## Searching crystals that contain iridium for a target maximum atomic spin moment

We look for a maximum atomic spin moment of 6.6 μB, within 0.1 μB, among 10 crystals that contain iridium. Each candidate is calculated in turn with PBE+U in VASP.

For each candidate, the volume per atom is already available from earlier work. The table lists them.

| candidate | structure | volume per atom (Å³) |
|---|---|---|
| MnFeIr2O6 | C2/m | 12.1 |
| EuIr2P2 | P3_221 | 18.7 |
| GdIr4As6 | C2/c | 19.2 |
| Gd3Ir4As4 | I-43m | 20.7 |
| Ca7MnIr2O12 | R32 | 12.8 |
| Eu2Ga9Ir3 | Cmcm | 17.8 |
| La2CoIrO6 | P2_1/c | 12.8 |
| Gd4Ir3Ge8 | Pmm2 | 20.5 |
| Gd2Ir12Sb7 | P-6 | 19.0 |
| Gd2Al9RhIr2 | Cmcm | 17.0 |

Among crystals that contain iridium, a larger volume per atom has mostly gone with a larger maximum atomic spin moment in earlier results. The search uses this to pick candidates.

First calculated: Gd4Ir3Ge8, giving 6.9 μB. Since the value lies above the target, we take GdIr4As6, whose volume per atom is smaller at 19.2 Å³. Its result is 6.9 μB. Above the target. Next is Gd2Ir12Sb7, with a volume per atom of 19.0 Å³, which is smaller. The calculation gives 6.9 μB. Too high, so a smaller volume per atom is wanted next. EuIr2P2, with 18.7 Å³, gives 6.7 μB. This crystal is the one that was looked for, so the search stops here.